## TiTaC2 (P4/mmm): reaching a target volume per atom by varying the pressure

Target: a volume per atom of 10.319 Å³ for TiTaC2 (P4/mmm), within 0.030 Å³. The pressure is varied. Runs use MACE-MPA-0 in MACE 0.3.16. Runs are available only at 0, 5, 10 and 15 GPa.

Starting at 0 GPa gives 10.674 Å³. Current value: too high. It is known that pressure lowers the volume per atom. That points to 5 GPa, which gives 10.515 Å³. The last two runs, joined by a straight line, point to about 11.2 GPa. The closest available setting is 10 GPa, which gives 10.369 Å³. The value moved the right way, not far enough. Going on to 15 GPa gives 10.234 Å³. Result: no setting found. The target, 10.319 Å³, sits between the values for the neighbouring settings 10 GPa and 15 GPa. 10 GPa is nearest with 10.369 Å³. A linear estimate places 10.319 Å³ at about 11.9 GPa.